Finding a crystal with a set formation energy among crystals that contain cadmium

Which of these 10 crystals that contain cadmium has a formation energy of -0.2766 eV/atom, within 0.0400 eV/atom? To answer that, the candidates were calculated one at a time with PBEsol in VASP. Here is the mean nearest-neighbour distance of each candidate, taken from earlier calculations:

| candidate | structure | mean nearest-neighbour distance (Å) |
|---|---|---|
| Al2CdSe4 | spinel | 2.572 |
| CdSe | rock salt | 2.818 |
| ZnCdO2 | P-6m2 | 2.130 |
| Cd7Se2S5 | I-4m2 | 2.545 |
| CdCoO2 | P4/mmm | 2.226 |
| Zn3CdTe4 | Pm | 2.648 |
| V2ZnCdO7 | C2 | 1.786 |
| Cd2BiBr | P3m1 | 2.847 |
| Zn2BeCd3S6 | P3m1 | 2.334 |
| CdHg2Te3 | P3m1 | 2.817 |

For crystals that contain cadmium, earlier results suggest a trend: the mean nearest-neighbour distance and the formation energy tend to rise together, so those with a larger mean nearest-neighbour distance mostly have a higher formation energy. This guides which one to pick.

Starting with Cd7Se2S5, the calculated formation energy is -0.5979 eV/atom. This is less than the target, which points toward a larger mean nearest-neighbour distance. CdHg2Te3, with 2.817 Å, gives -0.2205 eV/atom. The value is too high. Going to a smaller mean nearest-neighbour distance leads to Zn3CdTe4 at 2.648 Å, which gives -0.3790 eV/atom. So the search ends here with no hit. It is worth seeing how that conclusion is reached. The results and the guiding rule together say the wanted crystal should have a mean nearest-neighbour distance between 2.648 Å and 2.817 Å, and when I checked the candidates we had not run yet, none of them fell between those values. The closest result was CdHg2Te3's, at -0.2205 eV/atom.